Goal: a minimum direct gap of 2.34 eV (tolerance 0.08 eV) among 11 crystals that contain sulfur. Method: PBEsol in SIESTA 5.4.2, one candidate per run.

For each candidate, the formation energy from earlier calculations is as follows.

| candidate | structure | formation energy (eV/atom) |
|---|---|---|
| GaInHgS4 | Aem2 | −0.551 |
| Sr2MgS3 | P-3m1 | −2.033 |
| Na6S2ClO8F | Fm-3m | −2.002 |
| BaCdC2S2N2Cl2 | Pm | −0.681 |
| NaGaS2 | I-42d | −1.073 |
| ZnS | P3m1 | −0.907 |
| MgPbS2 | P3m1 | −0.858 |
| LiAgS | half-Heusler | −0.566 |
| Zn6Te3SeS2 | Cm | −0.468 |
| MgZn2CdS4 | Pm | −0.981 |
| MgZn5S6 | P3m1 | −0.915 |

To choose among the candidates, I rely on earlier results for crystals that contain sulfur, which show that those with a higher formation energy mostly have a smaller minimum direct gap. Starting candidate: Sr2MgS3, result 3.10 eV. The result is above the target. Next came Na6S2ClO8F, with a higher formation energy of −2.002 eV/atom, which gave 4.86 eV. The result for Na6S2ClO8F moved away from the target, against the rule of thumb, so formation energy alone does not settle the matter. I continued the search. Since the value exceeds the target, I took ZnS, whose formation energy is higher at −0.907 eV/atom. The result was 2.40 eV. With this result inside the tolerance, I have found the crystal, after three runs.